This search concerns GeSn (F222): which biaxial strain in the (100) plane brings its density to 7.18 g/cm³, within 0.01 g/cm³? Each run is a calculation with PBEsol in the unnamed plane-wave code. The runs are restricted to the settings -3.6, -2.4, -1.2 and 0 %. Intermediate values cannot be computed.

The search begins at −1.2 %, with a result of 7.10 g/cm³. The value obtained is too low. Physically, stretching a crystal usually lowers its density. The search accordingly proceeds to −3.6 %, with a result of 7.26 g/cm³. A linear estimate through the two latest runs gives about −2.4 %. The run at the nearest setting, −2.4 %, yields 7.18 g/cm³. The result lies within the tolerance of the target value, so the search is complete after three runs.